Runs with PBEsol in VASP were carried out on LiBr (rock salt) to find the share of Li replaced by K that gives a longitudinal speed of sound of 3.054 km/s, within 0.040 km/s. Runs are possible at 0, 25, 75 and 100 % and at no other settings.

A first run was made at 25 %, giving 3.564 km/s. As the value is too high and the direction could not yet be judged, a second run was carried out at 75 %. A value of 3.195 km/s was obtained. Drawing a straight line through the last two results gives about 94 % for the target. At 100 %, the nearest setting available, 3.066 km/s was found. This agrees with the target of 3.054 km/s within the tolerance. The search is therefore completed, after three runs.

All completed runs are given in the following table, listed in the order in which they were made.

```
share replaced (%)  longitudinal speed of sound (km/s)
25                                               3.564
75                                               3.195
100                                              3.066
```